Among 10 crystals of space group P6_3/mmc, we look for one whose band gap comes to 2.0 eV, allowing 0.1 eV either way. We calculate the band gap with r2SCAN+D4 in the unnamed code, one crystal at a time. Before we start, it helps to look at the known mean atomic mass of each candidate, listed below.

```
candidate  mean atomic mass (u)
CuInS2                       61
Zn2AlInO5                    39
AlCuS2                       39
AlAuS2                       72
AlN                          20
LiAlS2                       25
GaTe                         99
InCuSe2                      84
InCuO2                       53
AlAgS2                       50
```

Earlier results for crystals of space group P6_3/mmc show that those with a higher mean atomic mass mostly have a smaller band gap. We can use this to guide our choice among the candidates.

We start with AlN, whose band gap comes out as 4.1 eV. The result is above the target. Moving to a higher mean atomic mass leads to AlAuS2, whose mean atomic mass is 72 u. The calculation gives 1.9 eV. This time the result is 1.9 eV for AlAuS2, and that meets the target. In total we needed two runs.